The search concerns 15 films with (110) faces, and the goal is an ionisation energy of 6.58 eV, within 0.09 eV. With PBE0@PBE in GPAW, the candidates are calculated one at a time. Relaxation of the crystal structures had been carried out with PBE before the present calculations. Earlier calculations give the band gap of each candidate, as listed in the following table.

| candidate | crystal structure | film | band gap (eV) |
|---|---|---|---|
| SiGe(110) | zinc blende | 6.0 Å, H-capped | 2.92 |
| ZrSiO4(110) | I4_1/amd | 4.7 Å | 6.61 |
| AlP(110) | zinc blende | 11.7 Å | 2.63 |
| Mg2SO(110) | P4/mmm | 9.7 Å | 5.17 |
| CdTe(110) | zinc blende | 7.0 Å | 2.83 |
| AlN(110) | zinc blende | 10.9 Å | 4.51 |
| SrCO3(110) | Pnma | 5.6 Å | 6.00 |
| SrS(110) | rock salt | 10.7 Å | 3.64 |
| GaP(110) | zinc blende | 5.8 Å | 1.79 |
| GaAs(110) | zinc blende | 8.1 Å | 2.34 |
| NaCl(110) | rock salt | 18.1 Å | 6.38 |
| ZnTe(110) | zinc blende | 8.7 Å | 3.26 |
| AgGaS2(110) | I-42d | 8.2 Å | 3.41 |
| Na2HgO2(110) | I4/mmm | 7.4 Å | 4.25 |
| InP(110) | zinc blende | 4.2 Å | 3.18 |

For films with (110) faces, earlier results link a larger band gap to a higher ionisation energy in most cases. The choice of the next candidate follows this rule.

The search starts with InP(110). Its ionisation energy is 6.18 eV. This is too low, so a crystal with a larger band gap comes next: SrS(110), with 3.64 eV. It gives 5.13 eV. Against expectation, the calculation for SrS(110) leads away from the target. Since the band gap does not account for everything, more candidates have to be tried. With the last value too low, SrCO3(110) is taken next, as its band gap (6.00 eV) is larger. The calculation yields 7.66 eV. The linear estimate from the last two results is a band gap of about 4.99 eV. Closest to this among those left is Mg2SO(110) at 5.17 eV, giving 6.98 eV. According to a straight line through the two most recent results, the target corresponds to a band gap of about 4.68 eV. Of the crystals not yet calculated, AlN(110), with 4.51 eV, lies nearest, and it gives 6.91 eV. Since the value exceeds the target, the search moves to Na2HgO2(110), whose band gap of 4.25 eV is smaller. Its result is 6.51 eV. This crystal is the one sought, and the search ends after six runs.